Among 10 crystals that contain arsenic, one is to be found whose bulk modulus equals 72 GPa within a tolerance of 2 GPa. The candidates are calculated one after another, with r2SCAN+D3(BJ) in VASP. The table below lists the formation energy of the candidates, taken from earlier calculations.

```
candidate,formation energy (eV/atom)
In2SbAs (P-4m2),-0.27
Al4As3P (P-43m),-0.63
Al4Sb3As (P-43m),-0.29
Ga2SbAs (P-4m2),-0.29
Al4SbAs3 (P-43m),-0.47
Mg2AsCl (P3m1),-1.23
SbAsTe3 (C2/m),-0.04
Al2SbAs (P-4m2),-0.37
SbAsTeSe2 (P2/m),-0.09
AsPTe3 (C2/m),0.11
```

For crystals that contain arsenic, earlier results indicate that the bulk modulus is mostly lower where the formation energy is higher. This trend is used in choosing the next candidate.

1. The first candidate is In2SbAs, and its bulk modulus is found to be 52 GPa.
2. A value below the target calls for a crystal with a lower formation energy. The choice falls on Al4As3P (-0.63 eV/atom), which yields 83 GPa.
3. A straight line through the last two results puts the target at a formation energy of about -0.50 eV/atom. Of the remaining candidates, Al4SbAs3 comes nearest (-0.47 eV/atom), and it gives 72 GPa.

The search is concluded here, as this crystal gives the required value.